Task: find the pressure at which Sc2ZrPbO6 (R32) has a minimum direct gap of 2.20 eV, give or take 0.02 eV. Each run uses PBEsol in VASP. Calculations can be run at 0, 4, 8, 12 and 16 GPa, and at no other setting.

Run one, at 16 GPa, returns 2.03 eV. Starting at an extreme setting gave a value that was too low. Only one direction is now open. The next run uses 12 GPa and returns 2.11 eV. A linear estimate from the last two points puts the target near 7.5 GPa. We run at 8 GPa, the closest setting on offer, and get 2.19 eV. That lies within the tolerance. The search is complete after three runs.